Our question: among 12 crystals that contain nickel, which one has a longitudinal speed of sound of 6.44 km/s, to within 0.10 km/s? Each candidate is calculated separately with SevenNet-l3i5 in SevenNet.

Before starting, it helps to list what we already know: the mean atomic mass of every candidate.

| candidate | mean atomic mass (u) |
|---|---|
| TiNiSi4 (R-3m) | 36.48 |
| Al6CoNi3Ru2 (Cmmm) | 49.92 |
| Fe7Ni (Fm-3m) | 56.20 |
| NiCuAg2Sn4 (C2/m) | 101.60 |
| Fe2Ni5 (C2/m) | 57.88 |
| TiAl9Ni2Pt3 (R3) | 66.22 |
| ZnCdNiSn (P3m1) | 88.80 |
| Co3Ni7PdPt (Pmmm) | 74.10 |
| MnNiTe2 (R-3m) | 92.21 |
| V2NiPt5Si8 (Pm) | 85.04 |
| MnFe2Ni2Pd (Cm) | 65.07 |
| Fe3Co4Ni (P-6m2) | 57.74 |

A useful pattern from earlier results: among crystals that contain nickel, a higher mean atomic mass mostly comes with a lower longitudinal speed of sound. We will use this as a guide.

To begin, we take TiAl9Ni2Pt3, which gives 4.98 km/s. The result is below the target. Following the rule of thumb, we move to a lower mean atomic mass and choose Al6CoNi3Ru2 (49.92 u), which gives 6.37 km/s. This is within the tolerance of the target, so this crystal is the one we were looking for.